This section searches for the pressure that gives Ti4FeS8 (C2/m) a density of states near the Fermi level of 0.437 states/eV per atom, within 0.004 states/eV per atom, using LAK in VASP. The crystal structures were relaxed beforehand with r2SCAN, a different method from the one used for these values. Runs are limited to 0, 2.5, 5 and 10 GPa, and no other setting can be chosen.

At 0 GPa, the first calculation gives 0.470 states/eV per atom. With the first result too high and the first setting already at the edge of the range, there is only one direction left to search. Running 2.5 GPa next gives 0.445 states/eV per atom. We moved in the right direction but are not there yet. Going further, to 5 GPa, gives 0.423 states/eV per atom. The workflow stops here and reports that no setting reaches the target. The target of 0.437 states/eV per atom lies between the results of the adjacent settings 2.5 GPa and 5 GPa, and neither is within the tolerance. Of the two, 2.5 GPa is closer, giving 0.445 states/eV per atom. A linear estimate between them suggests about 3.4 GPa.